Finding the pressure at which BAs (zinc blende) has a desired minimum direct gap

To establish the pressure at which the minimum direct gap of BAs (zinc blende) equaled 3.40 eV to within 0.01 eV, a series of LDA calculations was run in the unnamed code. Only the settings -2, -1, 0, 0.9, 2.1, 4.5, 9, 15, 22.5 and 30 GPa were available for the calculations.

We started at 0 GPa and obtained 3.29 eV. The first value was too low. To find the direction of change, a run at 2.1 GPa was added, yielding 3.31 eV. A straight line through the last two runs reached the target at about 11.55 GPa. The nearest available setting, 9 GPa, gave 3.36 eV. Drawing a straight line through the last two points gave an estimate of about 14.52 GPa. The nearest available setting was 15 GPa, which gave 3.41 eV. This met the target of 3.40 eV within the tolerance, completing the search after four runs.